## Control of the density of ZrHf2S6 (R-3) by biaxial strain in the (0001) plane

The target is a density of 5.48 g/cm³ ± 0.01 g/cm³ for ZrHf2S6 (R-3). The required biaxial strain in the (0001) plane is found from SevenNet-0+D3(BJ) runs in SevenNet. Calculations are available only at -1, 0, +1 and +2 %.

At −1 %, the result is 5.55 g/cm³. The result so far is too high. Given that stretching a crystal usually lowers its density, +1 % is run next and yields 5.42 g/cm³. Linear estimation puts the target at about +0.1 %. The nearest setting available is 0 %, giving 5.48 g/cm³. This satisfies the tolerance, and the search is complete after three runs.

The table below lists every run in chronological order.

| strain (%) | density (g/cm³) |
|---|---|
| −1 | 5.55 |
| 1 | 5.42 |
| 0 | 5.48 |